Share of Si replaced by Ge as a handle on the Poisson's ratio of Si (diamond)

Let's find, for Si (diamond), the share of Si replaced by Ge at which the Poisson's ratio is 0.2142, allowing 0.0006 either way. The calculations are done with PBEsol in the unnamed plane-wave code. Our options for the calculation are 0, 25, 50 and 75 %. Any answer has to be one of these.

We start at 0 % and get 0.2312. Look at where we started: an end of the range, and the value was already too high. Only one direction is left, so we go to 25 %, which gives 0.2242. From a linear estimate based on the last two runs, the target should be near 61 %, so the next run is at 50 %, the nearest available, giving 0.2140. Here the result is inside the tolerance, and the search is done after three runs.

Putting it all together, this table has each run in sequence, first to last.

```
share replaced (%)	Poisson's ratio
0	0.2312
25	0.2242
50	0.2140
```